This search goes through 10 crystals of three elements one at a time, calculating the transverse speed of sound with MACE-MPA-0 in MACE 0.3.16, until one reaches 2.917 km/s within 0.040 km/s. Known values of mean atomic mass for all candidates:

```
candidate  structure  mean atomic mass (u)
PdPt3Si4          Pm                   100
In4As3P           Pc                    89
Pd6Si2Ge       P-62m                    85
Ta4Co7Ge6      Im-3m                    92
HfTiGe2         Pmma                    93
Co4Ni3Mo       P-4m2                    63
Fe6Ge2C        P-62m                    55
Al2CuIr       P4/mmm                    77
TiMnGa2         Pmmm                    61
Zr2InSi     P6_3/mmc                    81
```

As a guide: in earlier results for crystals of three elements, a higher mean atomic mass usually came with a lower transverse speed of sound.

Starting with HfTiGe2: 1.825 km/s.

Below target, hence a candidate with a lower mean atomic mass: TiMnGa2, with 61 u, giving 2.904 km/s.

That is the one. Two runs in all.